We searched for the thickness of a film with (11-20) faces that brings the band gap of MgZnCd2S4 (P3m1) to 2.60 eV within 0.04 eV, using PW91 in SIESTA. Prior to these runs, each structure was relaxed with PBEsol. No setting other than 4, 6, 8 and 10 Å can be run.

At 10 Å, the starting value is 2.34 eV.

Since the first run was already at an end of the range and came out too low, all remaining settings lie on one side. 6 Å is next and gives 2.62 eV.

That is within tolerance, so no further run is needed. The search took two runs.